Searching among crystals of space group Pmc2_1 that contain silicon for a set value of formation energy

The goal is to find, among 9 crystals of space group Pmc2_1 that contain silicon, a crystal with a formation energy of -0.5719 eV/atom. A deviation of 0.0070 eV/atom is accepted. The formation energy of each candidate is computed separately with PET-MAD-S 1.6 in UPET. The mean nearest-neighbour distance of each candidate is known from earlier calculations. The values are listed below.

```
candidate  mean nearest-neighbour distance (Å)
LaTiSi2                                   2.60
HfTiSiC                                   2.24
Pt2SiPb                                   2.49
ZrTa3Si2                                  2.60
ZrSiC2                                    1.96
TiPdSi2                                   2.45
HfPtSi2                                   2.54
PdPtSiGe                                  2.47
TiMoSi2                                   2.45
```

Earlier results for crystals of space group Pmc2_1 that contain silicon show that those with a larger mean nearest-neighbour distance mostly have a lower formation energy. This trend guides the choice of candidates. The search begins with ZrTa3Si2, which gives a formation energy of -0.6548 eV/atom. Too low, so we move to a smaller mean nearest-neighbour distance. The candidate is PdPtSiGe, at 2.47 Å. The calculation yields -0.5227 eV/atom. From a linear estimate through the last two points, the target lies at a mean nearest-neighbour distance of about 2.52 Å. HfPtSi2, at 2.54 Å, comes closest and returns -0.5690 eV/atom. This crystal meets the requirement. The search ends after three runs.